The shear modulus across crystals of four elements: locating a target value

For 11 crystals of four elements, the shear modulus is computed candidate by candidate with MACE-MPA-0 in MACE 0.3.16 until one reaches 33.1 GPa within 3.0 GPa.

For each candidate, the volume per atom is available from earlier calculations and is given in the table below.

```
candidate           volume per atom (Å³)
BaSr2Ta3O9 (Cmmm)                   13.6
Ca6AuSiN2 (Fm-3m)                   22.5
InTlB2O6 (R-3)                      11.4
MgPt6PbO8 (Pm-3)                    12.4
AgPt2BiO4 (I4/mmm)                  13.9
K2NbRuO6 (Fm-3m)                    12.8
V4GeSnC4 (P3m1)                     13.4
Hf4VCr2N7 (C2/m)                    10.5
Ag2ReMoO6 (R-3)                     12.3
Mg2ZnCd3O6 (C2/m)                   11.7
LuScAl2O6 (P4/mmm)                   9.7
```

Earlier results for crystals of four elements show that a larger volume per atom mostly accompanies a lower shear modulus. This trend guides the choice of candidates. The search starts with BaSr2Ta3O9: 70.9 GPa. Since the result is too high, the next candidate has a larger volume per atom. AgPt2BiO4, with 13.9 Å³, gives 39.0 GPa. The next candidate, Ca6AuSiN2, has a larger volume per atom of 22.5 Å³, chosen because the last result was too high. Its result is 34.6 GPa. This is the crystal that was sought, and the search ends.